Selecting from crystals of space group Cmmm by density

Which of 12 crystals of space group Cmmm has a density of 5.80 g/cm³, to within 0.20 g/cm³? We calculate the density with PBEsol in VASP, one candidate at a time. For each candidate the mean atomic mass is known in advance, as shown in the following table.

```
candidate    mean atomic mass (u)
Hg2SnPbS4                  106.92
RbKAl2Cl8                   38.51
AlCoNi4Si4                  43.30
SnSiO4                      35.13
Sr3HfPb2O9                  66.65
NbPO4                       31.31
Lu2Co3Ru3B4                 72.77
HfSiO4                      45.10
HfTa3                      180.33
WSnO4                       61.09
WTeO6                       50.93
TiTaAl6                     48.84
```

For crystals of space group Cmmm, previous results suggest that the density is mostly higher where the mean atomic mass is higher. The choice is guided by this.

We start with Lu2Co3Ru3B4, whose density comes out as 10.43 g/cm³. That is too high, so next we take a crystal with a lower mean atomic mass: NbPO4, whose mean atomic mass is 31.31 u. It gives 5.52 g/cm³. The linear estimate from the last two results places the target near a mean atomic mass of 33.67 u. The closest remaining candidate is SnSiO4, at 35.13 u, which yields 5.86 g/cm³. The search is therefore over: this crystal meets the requirement.